### Search over biaxial strain in the (0001) plane for the minimum direct gap of Sc3Zn2AlO8 (R-3m)

Sc3Zn2AlO8 (R-3m): the biaxial strain in the (0001) plane that gives a minimum direct gap of 2.9 eV within 0.1 eV is sought. Each run uses PBEsol in VASP. The grid of settings is fixed at -1, 0, +1 and +2 %, so every run has to use one of these.

First run at 0 % gives 3.2 eV.

The value is above target. To find the direction, a second run at -1 % gives 3.3 eV.

Direction reversed. Run at +2 % returns 2.9 eV.

That meets the target of 2.9 eV within tolerance. Search closed after three runs.